# Finding the strain along [1-100] under uniaxial stress that gives HfWSiC (R3m) a chosen transverse strain

Let's find the strain along [1-100] under uniaxial stress at which the transverse strain of HfWSiC (R3m) hits -0.304 %, within 0.070 %. We use MACE with MACE-MPA-0 for each run. The list of possible settings is short: -2, -1, +1 and +2 %. Nothing outside that list can be run.

The first run is at -2 %, and it gives 0.693 %. The result is too high. It helps to recall that a crystal that is stretched in one direction usually shrinks across it. Following that, we try -1 %, which gives 0.337 %.

From the last two runs, a linear estimate says about +0.8 %. We go to +1 %, as close as we can get, and the result is -0.322 %. This one is on target: +1 % gives -0.322 %. In all, we needed three runs.